This section seeks the share of Rb replaced by W that brings the lattice parameter a of Rb (bcc) to 3.6351 Å, within 0.1000 Å. The calculations are done with PBEsol in VASP. Only the settings 0, 25, 50, 75 and 100 % were available for the runs.

A first run is made at 0 % and gives 5.5616 Å.
A value that is too high at an end of the range leaves just one direction to go. So the search moves to 50 %. This run gives 3.6281 Å.
Since this result is close enough to the target of 3.6351 Å, the search ends.